**Searching crystals of space group R3 for a target entropy at 298 K**

Which of 11 crystals of space group R3 has an entropy at 298 K of 16.5 J/(K·mol of atoms), within 0.4 J/(K·mol of atoms)? Candidates are calculated one at a time with PET-OMAD-S using UPET 0.3.1. For reference, the table gives the mean nearest-neighbour distance of all candidates. The numbers are from earlier calculations.

```json
[
  {"candidate": "Co3NiSi4", "mean nearest-neighbour distance (Å)": 2.302},
  {"candidate": "BaSr2Al3Ge3H3", "mean nearest-neighbour distance (Å)": 2.130},
  {"candidate": "BaSr2Al3Si3H3", "mean nearest-neighbour distance (Å)": 2.124},
  {"candidate": "Ba3Al3Si2GeH3", "mean nearest-neighbour distance (Å)": 2.144},
  {"candidate": "TiCd2SnO6", "mean nearest-neighbour distance (Å)": 2.022},
  {"candidate": "Co3IrSi4", "mean nearest-neighbour distance (Å)": 2.327},
  {"candidate": "Co3PtSi4", "mean nearest-neighbour distance (Å)": 2.342},
  {"candidate": "Co3PdSi4", "mean nearest-neighbour distance (Å)": 2.325},
  {"candidate": "MgCdGe2O6", "mean nearest-neighbour distance (Å)": 1.931},
  {"candidate": "Mg2SiGeO6", "mean nearest-neighbour distance (Å)": 1.853},
  {"candidate": "Ca3Ga3GeSn2H3", "mean nearest-neighbour distance (Å)": 2.116}
]
```

Earlier results for crystals of space group R3 show a trend. Those with a larger mean nearest-neighbour distance mostly have a higher entropy at 298 K. This trend guides the choice of candidates. The first candidate is Ca3Ga3GeSn2H3. Its entropy at 298 K comes out as 30.2 J/(K·mol of atoms). The last result is too high. A smaller mean nearest-neighbour distance should help, so Mg2SiGeO6 (1.853 Å) is calculated. It gives 12.8 J/(K·mol of atoms). The last two results, joined by a straight line, suggest a mean nearest-neighbour distance of about 1.909 Å. MgCdGe2O6 is nearest among those left, at 1.931 Å. It gives 17.3 J/(K·mol of atoms). The search ends here without a match. Based on the results so far and the rule that guided the search, the wanted crystal should have a mean nearest-neighbour distance between 1.853 Å and 1.931 Å. None of the untried candidates falls in that range. The closest result was that of MgCdGe2O6, at 17.3 J/(K·mol of atoms).